# Choosing the pressure that gives GeSb2Te4 (I-4m2) a target lattice parameter c

Here is a search problem. For GeSb2Te4 (I-4m2), at which pressure does the lattice parameter c come to 11.7285 Å within 0.0090 Å? The runs use PBEsol in VASP. Keep in mind that results can be obtained for 0, 0.5, 1, 1.5 and 2 GPa only, so those are the settings we can check.

As a starting point we take 0 GPa, which gives 11.8744 Å. So far the result is too high. Here it helps that pressure usually shortens the lattice parameters. Following that, we move to 0.5 GPa, which gives 11.8249 Å.

Drawing a straight line through the last two points, we expect the target near 1.47 GPa. We run the closest setting, 1.5 GPa, and get 11.7332 Å. This is within the tolerance, so the search ends here.